# Worked exercise: finding the biaxial strain in the (10-10) plane that gives SiC (P6_3mc) a chosen density

Exercise: find the biaxial strain in the (10-10) plane for which the density of SiC (P6_3mc) equals 3.25 g/cm³ to within 0.01 g/cm³. We use Tersoff, as implemented in LAMMPS 22 Jul 2025. The calculations are limited to the settings -0.5, 0, +0.5 and +1 %.

Start with a run at 0 %. This gives 3.30 g/cm³. Physics helps here: stretching a crystal usually lowers its density. The current value is too high. So we move to +0.5 %. Its result is 3.27 g/cm³.

A straight line through the last two runs reaches the target at about +0.83 %. The nearest available setting is +1 %. It gives 3.25 g/cm³. This lies within the tolerance, so we are done.